We determine the biaxial strain in the (0001) plane at which the volume per atom of MgCdC2O6 (R-3) reaches 10.68 Å³, within 0.01 Å³, using PBE calculations in SIESTA. Calculations are available only at -1.5, -1, -0.5 and 0 %.

Starting at 0 %, we obtain 10.77 Å³. The value so far is too high. Since stretching a crystal usually gives it more volume, the next run used -0.5 %, which gave 10.72 Å³. Drawing a straight line through the last two results gives about -0.90 % for the target. At -1 %, the nearest setting available, the result is 10.68 Å³. The target of 10.68 Å³ is thus met within the tolerance, and the search stops here.

The runs described above are listed below in the order in which they were made.

```
strain (%)	volume per atom (Å³)
0	10.77
-0.5	10.72
-1	10.68
```